Among 14 point defects in crystals that contain barium, which one has a defect formation energy of 4.2 eV, within 0.3 eV? Calculations with PET-OMAD-S in UPET check one candidate at a time. Earlier calculations provide the outward shift of the neighbours. The table shows it for each candidate.

```
candidate      crystal structure                                      defect  mean outward shift of neighbours (Å)
BaSrPt2Sb6                  Amm2  Pt vacancy (site 1 of 2), cell of 29 atoms                                -0.101
BaMo6S8                      R-3   S vacancy (4-fold site), cell of 29 atoms                                 0.039
Ba                           bcc                Ba vacancy, cell of 31 atoms                                -0.174
BaCdSnH2                    P3m1         Sn-on-Cd antisite, cell of 40 atoms                                -0.289
Ba3Ti2TaO9                  Cmmm                Ti vacancy, cell of 29 atoms                                 0.176
BaPbSO6                    F-43m                Ba vacancy, cell of 35 atoms                                 0.233
Ba7Ga4As9                   Pmmn  As vacancy (site 5 of 5), cell of 39 atoms                                -0.484
BaSi2                  CdI2 type                Ba vacancy, cell of 26 atoms                                 0.005
Ba2ScPbO6                  Fm-3m                Sc vacancy, cell of 39 atoms                                 0.088
Ba2CaNb4PbO12             I4/mmm         Pb-on-Ba antisite, cell of 40 atoms                                -0.015
Ba2AuPtAs2                 P-6m2                Au vacancy, cell of 23 atoms                                -0.074
BaPtSi3                     I4mm                Ba vacancy, cell of 24 atoms                                -0.060
Ba2LaTaCu2O8              P4/mmm                Ba vacancy, cell of 27 atoms                                 0.050
BaSc4Si3                  P4/mmm                Sc vacancy, cell of 31 atoms                                -0.046
```

Earlier results for point defects in crystals that contain barium help here. In these, the defect formation energy is mostly higher when the outward shift of the neighbours is larger.

We begin with the Sn-on-Cd antisite in BaCdSnH2 and get 0.4 eV. The value is too low. A larger outward shift of the neighbours should help, so we try the Pt vacancy in BaSrPt2Sb6 (-0.101 Å). It gives 0.9 eV. This is too low, so we need a larger outward shift of the neighbours. The Ba vacancy in Ba2LaTaCu2O8 has 0.050 Å. Its result is 7.5 eV. A straight line through the last two results puts the target at an outward shift of the neighbours of about -0.026 Å. Of those left, the Pb-on-Ba antisite in Ba2CaNb4PbO12 comes nearest, with -0.015 Å. It gives 4.3 eV. So this is the crystal we wanted. It meets 4.2 eV.